# Effective electron mass of SiO2 (P3_221) as a function of pressure

The question considered here is at which pressure the effective electron mass of SiO2 (P3_221) reaches 0.88 mₑ, to within 0.04 mₑ. It is answered by calculations with PBEsol in PySCF. Calculations can be performed only at the following settings: 0, 1.5, 3 and 6 GPa.

The first run, at 0 GPa, gives 1.58 mₑ. The search began at a setting at the edge of the range, where the value proved too high. This leaves settings on a single side, of which 1.5 GPa comes next. Its result is 1.11 mₑ. The last step went in the right direction but not far enough. The next run, at 3 GPa, gives 0.91 mₑ. The deviation from the target is within the tolerance, and the search ends here.